The goal is a surface energy of 0.73 J/m², within 0.05 J/m². We test 10 films that contain indium one by one, using r2SCAN in VASP.

Known values of mean nearest-neighbour distance from earlier calculations:

| candidate | crystal structure | film | mean nearest-neighbour distance (Å) |
|---|---|---|---|
| La2InNi2(100) | P4/mbm | 11.3 Å | 2.6919 |
| InSb(10-10) | wurtzite | 11.9 Å | 2.8100 |
| InAlN2(11-20) | P3m1 | 5.0 Å | 1.9288 |
| GaInS3(001) | C2/m | 14.0 Å | 2.3429 |
| AlGaInAs3(010) | Imm2 | 4.1 Å | 2.4305 |
| Al2InAs3(11-20) | P3m1 | 8.2 Å | 2.4636 |
| In3SbAsP(010) | Imm2 | 8.9 Å | 2.6212 |
| InBiTe2(11-20) | R-3m | 9.0 Å | 3.0150 |
| AlGaIn4N6(010) | Cm | 15.3 Å | 1.9872 |
| InTlTe2(101) | I4/mcm | 10.9 Å | 2.9105 |

For films that contain indium, mean nearest-neighbour distance and surface energy mostly move in opposite directions in earlier results. A larger mean nearest-neighbour distance therefore suggests a lower surface energy.

A first calculation, for AlGaIn4N6(010), gives 1.67 J/m².

Since the value is too high, we try In3SbAsP(010). Its mean nearest-neighbour distance of 2.6212 Å is larger. The result is 0.51 J/m².

By a straight line through the last two points, the target lies near a mean nearest-neighbour distance of 2.5010 Å. We take Al2InAs3(11-20), with 2.4636 Å, and obtain 0.70 J/m².

The tolerance is met. The search is complete after three runs.